The goal is to find, among 10 crystals of space group I4mm that contain germanium, a crystal with a density of 6.2 g/cm³. A deviation of 0.1 g/cm³ is accepted. The density of each candidate is computed separately with PET-OMAD-S in UPET. The following table gives the mean atomic mass of all candidates. These values were available before the search.

| candidate | mean atomic mass (u) |
|---|---|
| Pd2Pt2SiGe3 | 106 |
| MoSiGe | 66 |
| ZrTi3Ge2 | 63 |
| SrAuGe3 | 100 |
| Pd4SiGe3 | 84 |
| SrCuGe3 | 74 |
| Zr4Ag4Si3Ge5 | 78 |
| SrAgGe3 | 83 |
| LaRhGe3 | 92 |
| LaIrGe3 | 110 |

The choice of candidates follows a trend seen in earlier results for crystals of space group I4mm that contain germanium. In these, a higher mean atomic mass usually comes with a higher density. The search begins with Pd4SiGe3, which gives a density of 9.3 g/cm³. The result exceeds the target. So we choose ZrTi3Ge2, whose mean atomic mass is lower at 63 u. Its result is 6.3 g/cm³. This matches the target of 6.2 g/cm³ within the tolerance. It is the crystal that was sought.